## Protocol: setting the band gap of LiF (rock salt) through the pressure

At which pressure does the band gap of LiF (rock salt) reach 12.849 eV, within 0.100 eV? This is answered by calculations with PBE0 in Quantum ESPRESSO 7.5. Lattice and atomic positions were taken from an earlier relaxation carried out with PBEsol. Within this protocol, a run can be made at each of 0, 5, 10, 15 and 20 GPa, and at no setting outside this list.

A first calculation at 0 GPa returns 12.319 eV. At the outer end of the range, the first run fell short of the target. This leaves one direction open, and the protocol continues with 5 GPa. The value obtained there is 12.916 eV. That is within the tolerance, and no further run is needed. Between the runs, an interpolation places the exact value of 12.849 eV near 4.44 GPa.